This section determines the pressure that gives LiLaTi2O6 (I-42m) a lattice parameter c of 7.713 Å, within 0.004 Å, from r2SCAN calculations in VASP. The available settings are limited to 0, 3, 6 and 9 GPa.

The search begins at 3 GPa, which gives 7.742 Å.
We know that pressure usually shortens the lattice parameters. As the present value is too high, the search continues with 9 GPa and obtains 7.685 Å.
The last two runs define a straight line that meets the target at about 6.1 GPa. We therefore calculate at 6 GPa, the nearest option, which gives 7.713 Å.
The result meets the target of 7.713 Å within the tolerance, so the search stops after three runs.